Using PET-MAD-S 1.6 in UPET 0.3.1, we calculate the mean nearest-neighbour distance of candidates from a set of 14 crystals that contain aluminium, one at a time, until one lies within 0.02 Å of 2.29 Å. We already know the mean atomic mass of all candidates. Here it is:

| candidate | mean atomic mass (u) |
|---|---|
| Ti3VAl2N2 (P3m1) | 35 |
| Al3Ga3Sb5P (P3m1) | 77 |
| Al3InN4 (P3m1) | 31 |
| CaAl4PbSe8 (P422) | 70 |
| Al2In3As2P3 (R3m) | 64 |
| Ti3AlC2 (P6_3/mmc) | 32 |
| Al3Ga4InAs8 (P3m1) | 67 |
| AlAgSe2 (Pm) | 73 |
| AlIn2BN4 (Cm) | 40 |
| AlAgO2 (P6_3/mmc) | 42 |
| Al3Sb2N (P3m1) | 56 |
| AlNiPtAs (Pmn2_1) | 89 |
| ScAlGa4N6 (Cm) | 36 |
| TiTa2AlC2 (P6_3/mmc) | 77 |

Within crystals that contain aluminium, earlier results link the two properties. Crystals with a higher mean atomic mass mostly have a larger mean nearest-neighbour distance, and we pick the next candidate with this in mind.

1. First we calculate CaAl4PbSe8 and get 2.51 Å.
2. We are above the target. The next crystal, Al3Sb2N, has a lower mean atomic mass (56 u) and gives 2.29 Å.

With this result, the crystal we were after has been found.